## Matching a wanted longitudinal speed of sound within crystals that contain silicon

The search covers 17 crystals that contain silicon. Target: a longitudinal speed of sound of 6.77 km/s, within 0.20 km/s. Each candidate is calculated in turn, with PBEsol in VASP 6.6.1. The table below gives the known mean atomic mass of each candidate.

| candidate | structure | mean atomic mass (u) |
|---|---|---|
| SiSn6O8 | F-43m | 57.9 |
| HfSi3Ge2N8 | C2 | 37.1 |
| ZrTaSi | Ima2 | 100.1 |
| Hf3SiO8 | Immm | 57.6 |
| Si5C | I-4m2 | 25.4 |
| Li2HgSiTe4 | I-42m | 94.1 |
| CaIrSi3 | I4mm | 63.3 |
| SrPd2Si2 | I4/mmm | 71.3 |
| Si4SnC5 | I-4 | 29.1 |
| ReSi | P2_13 | 107.1 |
| Li2SiO3 | Cmc2_1 | 15.0 |
| TaSiGe | P4/nmm | 93.9 |
| SiGe3Sn2 | P3m1 | 80.6 |
| CaSi | Cmcm | 34.1 |
| GaCuSiSe4 | I-4 | 68.2 |
| Hf2SiGeO8 | I-4m2 | 48.8 |
| SiPb6O8 | F-43m | 93.3 |

Earlier results cover crystals that contain silicon. In these, the longitudinal speed of sound is mostly lower where the mean atomic mass is higher. The search uses this as a guide. ZrTaSi is calculated first. It gives 5.86 km/s. The result is too low. Next is SiGe3Sn2, with a lower mean atomic mass (80.6 u). It gives 4.59 km/s. Against expectation, SiGe3Sn2 moved the result away from the target. The mean atomic mass does not explain everything. To bring the value up, Hf2SiGeO8 is chosen for its lower mean atomic mass (48.8 u). Result: 7.01 km/s. By a linear estimate, the target lies near a mean atomic mass of 52.0 u. The next candidate is Hf3SiO8 (57.6 u), the closest left. It gives 6.63 km/s. This crystal fits the requirement. No further candidates are needed.